### The ionisation energy of films that contain indium: finding a match to a target

Among 8 films that contain indium, one with an ionisation energy of 4.665 eV, within 0.020 eV, is sought. Candidates are calculated one at a time with RPBE in SIESTA 5.4.2. Before these calculations, all structures had been relaxed with PBE. Earlier calculations give the band gap of each candidate:

```
candidate,crystal structure,film,band gap (eV)
Ga2InAs3(100),I-4m2,10.4 Å,0.881
InN(10-10),wurtzite,9.3 Å,0.490
In2SbAs(11-20),R3m,9.1 Å,0.827
In5AsP4(100),Imm2,4.2 Å,1.926
AlIn4As5(11-20),R3m,8.6 Å,1.151
In5As2P2N(11-20),R3m,4.2 Å,1.700
Ga2In3As2P3(100),Imm2,4.1 Å,1.383
GaInN2(110),I-42d,6.8 Å,0.912
```

Earlier results for films that contain indium show that those with a larger band gap mostly have a higher ionisation energy. This guides the choice.

The first candidate is In2SbAs(11-20), with an ionisation energy of 4.566 eV.

That is too low, so a crystal with a larger band gap comes next: AlIn4As5(11-20), with 1.151 eV. It gives 4.831 eV.

The last two results, joined by a straight line, suggest a band gap of about 0.948 eV. Among the rest, GaInN2(110) (0.912 eV) is nearest. It gives 5.102 eV.

GaInN2(110) does not follow the rule of thumb: its result is further from the target. Other factors besides the band gap play a part, and the search continues. Since the value lies above the target, we choose a smaller band gap and calculate Ga2InAs3(100) (0.881 eV), which gives 4.652 eV.

This is the crystal that was looked for, and the search ends.